The search seeks, among 14 crystals that contain germanium, one with an effective electron mass of 0.607 mₑ to within 0.020 mₑ, calculating each candidate in turn with PBE in CP2K. The calculations use structures relaxed earlier with PBEsol. Earlier calculations provide the minimum direct gap for every candidate, as shown below.

| candidate | minimum direct gap (eV) |
|---|---|
| Cd2GeSnO6 (R3) | 0.874 |
| Hf2SiGeO8 (P3m1) | 3.738 |
| Ti2Pt2SiGe (R3m) | 1.245 |
| Zr3GeO8 (Cmmm) | 2.312 |
| SiGeN2O (Cc) | 3.864 |
| HfGeO4 (P-6m2) | 4.328 |
| SiGe5N8 (I-4) | 2.341 |
| HfGeO4 (C2/m) | 3.800 |
| Si2Ge3SnN8 (Pm) | 2.424 |
| ZrTiGe2O6 (Pmm2) | 2.129 |
| Ge3SnO8 (Immm) | 1.188 |
| SiGeSn2O8 (P3m1) | 1.672 |
| Li8SiGeO8 (Amm2) | 4.633 |
| Hf2CoCuGe2 (R3m) | 0.975 |

Earlier results for crystals that contain germanium show that those with a larger minimum direct gap mostly have a larger effective electron mass, which guides the choice of candidates.

The first calculation, of SiGe5N8, yields 0.261 mₑ.

To raise the result, Li8SiGeO8, with a larger minimum direct gap of 4.633 eV, is calculated next: 0.639 mₑ.

The last two results, joined by a straight line, point to a minimum direct gap near 4.439 eV. Among those left, HfGeO4 (P-6m2) at 4.328 eV is closest, and it gives 0.770 mₑ.

Against the rule of thumb, HfGeO4 (P-6m2) lies further from the target, a sign that minimum direct gap is not all that counts. To lower the result, Hf2SiGeO8, with a smaller minimum direct gap of 3.738 eV, is calculated next: 0.599 mₑ.

This crystal meets the criterion, and the search concludes after four runs.